# Finding the pressure that gives GaSb (zinc blende) the volume per atom I want

Which pressure brings the volume per atom of GaSb (zinc blende) to 19.1 Å³, within 0.6 Å³, can be answered with PBE calculations in the unnamed code, and that is what was done here. Only -2, 0, 4.2, 18, 30 and 60 GPa are available as settings for the runs.

Starting at 0 GPa, the calculation yields 30.0 Å³. Because pressure lowers the volume per atom, a result that is too high points toward 4.2 GPa. Running that setting gives 27.7 Å³. From a straight line through the last two runs, the target should be met at around 19.9 GPa. The closest setting is 18 GPa, and it gives 23.8 Å³. Drawing a straight line through the two most recent points puts the target near 34.6 GPa, so the next run is at 30 GPa, the closest setting available, and it yields 21.8 Å³. Following a linear estimate based on the last two runs, the target lies near 46.2 GPa. The nearest available choice, 60 GPa, gives 18.9 Å³. That is within the tolerance of the target, so the search stops here.